**Finding the pressure that gives CdSnO2 (P4mm) a wanted volume per atom**

For CdSnO2 (P4mm), we look for the pressure that brings the volume per atom to 16.8 Å³, within 0.1 Å³. Each setting is calculated with PBE+D3(BJ), using GPAW. The calculations are limited to 0, 1.5, 3 and 4.5 GPa, and no other settings are possible.

We start at 1.5 GPa and obtain 16.1 Å³.

The value so far is too low. Since pressure lowers the volume per atom, the next setting should lie on the side that corrects this, so the next run uses 0 GPa. It gives 16.8 Å³.

With this, the target 16.8 Å³ is met within the tolerance. The search is complete.